The search covers 12 crystals of space group Cm and seeks a minimum direct gap of 1.56 eV, within 0.10 eV, using PBEsol in Quantum ESPRESSO 7.5 for one candidate after another.

The table below lists the volume per atom for each candidate, taken from earlier calculations.

```
candidate   volume per atom (Å³)
Zn5PbSe3S3                22.741
MgVPO6                    11.891
GaBiO3                    12.898
Al5GaP4N2                 16.566
YAl2GaN4                  12.436
AlGa3P4                   20.181
Y2Sc2AlN5                 12.090
Sc4InBN6                  11.215
In4AsP3                   26.091
Al2Se2S                   23.389
GaAl3N4                   10.689
Cd6Te5Se                  33.281
```

In earlier results for crystals of space group Cm, the minimum direct gap is mostly smaller when the volume per atom is larger. The candidates are chosen with this in mind.

1. Starting with YAl2GaN4, the search obtains 2.66 eV.
2. That is too high, so the next candidate has a larger volume per atom: AlGa3P4, with a volume per atom of 20.181 Å³. It gives 1.72 eV.
3. A straight line through the last two results reaches the target at a volume per atom near 21.499 Å³. Nearest among those left is Zn5PbSe3S3 (22.741 Å³), with a result of 1.50 eV.

The search ends here, after three runs, with this crystal as the answer.